The task was to determine the strain along [010] under uniaxial stress that brings the volume per atom of Mg10AlAs (Amm2) to 21.196 Å³ within 0.020 Å³. I used PBEsol in VASP 6.6.1 for this. The calculations can only be carried out at -2.4, -1.2, 0, +1.2 and +2.4 %, so the answer is limited to these settings.

A first run at −1.2 % gave a value of 21.052 Å³. With the result too low, I relied on the fact that stretching a crystal usually gives it more volume. That points towards 0 %, which gave 21.205 Å³. As this is within the tolerance, no further runs were needed. The search took two runs in total.